Which of 8 crystals of space group P-6m2 that contain oxygen has an elastic constant C44 of 14 GPa, within 3 GPa? The elastic constant C44 is calculated with SevenNet-l3i5+D3(BJ) in SevenNet 0.13.0, one candidate at a time.

From previous calculations, the volumes per atom of the candidates are:

```
candidate  volume per atom (Å³)
GaInCu2O4                  12.5
KCdHCO3                    13.6
KCdCClO3                   16.6
Sc2AlInO6                  11.8
AlGaIn2O6                  11.4
Sc2AlBiO6                  12.9
YSc2AlO6                   12.4
Ga2InCuO4                  12.0
```

Earlier results for crystals of space group P-6m2 that contain oxygen show that those with a larger volume per atom mostly have a lower elastic constant C44. This guides the choice of the next candidate.

The first candidate is YSc2AlO6, with an elastic constant C44 of 67 GPa. That is above the target, so the next candidate has a larger volume per atom: KCdHCO3, at 13.6 Å³. It gives 13 GPa. Since this lies within the tolerance, the search ends with this crystal.